At which pressure does the density of ZrNbPb2O6 (P4/mmm) reach 8.760 g/cm³, within 0.040 g/cm³? Calculations with PBEsol in VASP 6.6.1 answer this. Calculations are available only at the following settings: 0, 5, 10 and 20 GPa.

The first run, at 0 GPa, gives 8.417 g/cm³.

So far the result is too low. It is known that pressure raises the density. The search therefore continues with 10 GPa and obtains 8.846 g/cm³.

With the target between the values at 0 GPa and 10 GPa, the setting 5 GPa is tried. It yields 8.641 g/cm³.

No setting meets the tolerance. The target of 8.760 g/cm³ lies between the results for the neighbouring settings 5 GPa and 10 GPa, but neither is close enough. The nearer one is 10 GPa, with 8.846 g/cm³. A straight line between the two results reaches the target at about 7.9 GPa.